HfTi4Se10 (P-3m1): biaxial strain in the (0001) plane required for a given in-plane stress

Calculations with PBE+D3(BJ) in VASP are used to find the biaxial strain in the (0001) plane at which the in-plane stress of HfTi4Se10 (P-3m1) equals -2.21 GPa to within 0.20 GPa. No settings other than -1.6, -0.8, +0.8 and +1.6 % can be run.

A first run at +0.8 % gives a value of 1.07 GPa.

Status: the value is too high. It is known that more stretching needs more tensile stress. Setting -1.6 % lies on the side this indicates, and its result is -2.21 GPa. This agrees with the target within tolerance, which ends the search.